The aim is to find the biaxial strain in the (001) plane that gives In3Ag3Bi2 (Pm) an energy above the undeformed crystal of 1.54 meV/atom, to within 0.09 meV/atom. Runs with PBEsol in VASP settle the question. Runs are available only at the following settings: -2, -1, +1 and +2 %.

The first run, at -1 %, gives 0.33 meV/atom. The result falls short of the target. A second run at +2 % is needed to see which way to go, and it gives -0.33 meV/atom.

The result got further from the target, so the next try is at -2 %, on the other side, with a result of 1.53 meV/atom. The result lies within the tolerance, and the search is finished.